We want to find, among 11 crystals of space group Cm that contain nitrogen, one with a Young's modulus of 344 GPa give or take 10 GPa. Each candidate is calculated in turn using UPET with PET-MAD-S 1.6.

Earlier calculations give the formation energy of all candidates, collected in the following table.

```
candidate    formation energy (eV/atom)
AlInSbN                         -0.2611
Al2In4As3N3                     -0.3754
VWN                             -0.6335
YSc3InN5                        -1.6983
Zr6HfCN6                        -1.8730
HfTi5C3N3                       -1.5572
Ta2V3CN4                        -1.1752
Ga3AsPN                         -0.3693
TiWCN                           -0.7680
ZrHf2TiN4                       -1.9375
ScAl6InN8                       -1.4123
```

The search draws on a trend seen in earlier results for crystals of space group Cm that contain nitrogen: a higher formation energy mostly comes with a lower Young's modulus.

To begin, we calculate YSc3InN5 and obtain 303 GPa.

We need to go up, so we try Zr6HfCN6, whose formation energy of -1.8730 eV/atom is lower. The calculation gives 346 GPa.

This crystal meets the target within the tolerance. The search took two runs in total.